The density is to be 3.19 g/cm³, within 0.20 g/cm³, for one of 16 crystals that contain gallium. Candidates are calculated singly with mBEEF, using VASP.

The mean atomic mass, already known for each candidate, is listed below.

| candidate | mean atomic mass (u) |
|---|---|
| Al2GaP2N (Imm2) | 33.27 |
| GaAgSnS4 (I-4) | 60.65 |
| ScGaIn2N4 (R3m) | 50.04 |
| GaAlAs2 (I-42d) | 61.64 |
| GaAlAs2 (P-4m2) | 61.64 |
| YGa5Co (P4/mmm) | 70.92 |
| GaAlAs2 (R3m) | 61.64 |
| Ga2O3 (R-3c) | 37.49 |
| GaAs (zinc blende) | 72.32 |
| Al2GaAs3 (I-4m2) | 58.08 |
| LuGa5Co (P4/mmm) | 83.22 |
| GaSb (zinc blende) | 95.74 |
| Ga3AlAs4 (P-43m) | 66.98 |
| GaAlP2 (R3m) | 39.66 |
| AlGaBi2 (R3m) | 128.67 |
| GaAuSnS4 (I-4) | 73.38 |

Among crystals that contain gallium, a higher mean atomic mass has mostly gone with a higher density in earlier results, and we use this to choose.

1. First, GaAs: 5.36 g/cm³.
2. The result is too high, so a crystal with a lower mean atomic mass comes next: Ga2O3, with a mean atomic mass of 37.49 u. It gives 6.37 g/cm³.
3. Ga2O3 does not follow the rule of thumb: its result lies further from the target. Other factors besides the mean atomic mass matter, and we continue. Since the value exceeds the target, we choose a lower mean atomic mass: Al2GaP2N (33.27 u), which gives 3.31 g/cm³.

That is close enough to the target, so this crystal is the answer.